Matching a target ionisation energy within films that contain strontium

The task is to find, among 9 films that contain strontium, one with an ionisation energy of 3.796 eV to within 0.100 eV. I run HSE06 in VASP 6.6.1 for one candidate after another. The geometries come from a prior relaxation carried out with PBEsol.

The band gap of each candidate is known from earlier calculations and is listed below.

| candidate | crystal structure | film | band gap (eV) |
|---|---|---|---|
| Sr3H2F4(111) | – | 10 Å, H at the surface | 5.393 |
| Sr2Zn2SbAsF2(100) | – | 8 Å, Sb at the surface | 1.125 |
| SrZnTe2(110) | – | 9 Å, Zn at the surface | 0.754 |
| SrMg2Bi2(11-20) | P-3m1 | 9.6 Å | 1.173 |
| SrF2(110) | fluorite | 14.3 Å | 7.124 |
| SrCa2O3(001) | – | 14 Å, Sr at the surface | 2.821 |
| Sr2IN(11-20) | R-3m | 7.9 Å | 1.638 |
| SrEuAsI(11-20) | R3m | 4.5 Å | 1.657 |
| BaSrTiO4(100) | I4mm | 9.8 Å | 3.174 |

In earlier results for films that contain strontium, the ionisation energy was mostly higher when the band gap was larger. This guides the search. I start with BaSrTiO4(100), which gives 4.666 eV. That is too high, so I take a crystal with a smaller band gap next: SrEuAsI(11-20), whose band gap is 1.657 eV. It gives 3.783 eV. The result lies within the tolerance, so this crystal is the one sought.